Among 12 films with (11-20) faces, one with a surface energy of 3.43 J/m² within 0.10 J/m² is sought. Candidates are calculated one after the other with PET-MAD-S 1.6 using UPET 0.3.1.

The mean nearest-neighbour distance of each candidate is known from earlier calculations and is listed in the following table.

```
candidate         crystal structure    film  mean nearest-neighbour distance (Å)
Cd2HgSeS2(11-20)               P3m1   6.4 Å                                2.514
In2AsP(11-20)                  P3m1   8.4 Å                                2.548
TiNbN2(11-20)                  P3m1   6.4 Å                                1.944
NbN(11-20)                  WC type   5.9 Å                                2.114
Al7Ga(11-20)                   R-3m   6.9 Å                                2.760
Ti3WC4(11-20)                  R-3m   6.1 Å                                2.020
Na3Ag2Cl5(11-20)               R-3m   4.0 Å                                2.626
BaPdAs(11-20)                 P-6m2  10.8 Å                                2.742
Cd2HgTeS2(11-20)               P3m1   4.3 Å                                2.520
AuPd2Sn2(11-20)                P3m1   8.9 Å                                2.685
TaMoCN(11-20)                  P3m1   7.3 Å                                2.069
SiC2(11-20)                   P-3m1   4.4 Å                                1.562
```

The choice of candidates draws on earlier results for films with (11-20) faces, which indicate that a larger mean nearest-neighbour distance mostly goes together with a lower surface energy.

As the first candidate, BaPdAs(11-20) is calculated, yielding a surface energy of 0.84 J/m². This value is too low, so a crystal with a smaller mean nearest-neighbour distance is considered next: Ti3WC4(11-20), whose mean nearest-neighbour distance is 2.020 Å. It gives 3.46 J/m². With this result, the crystal sought has been found, the target of 3.43 J/m² having been met after two runs.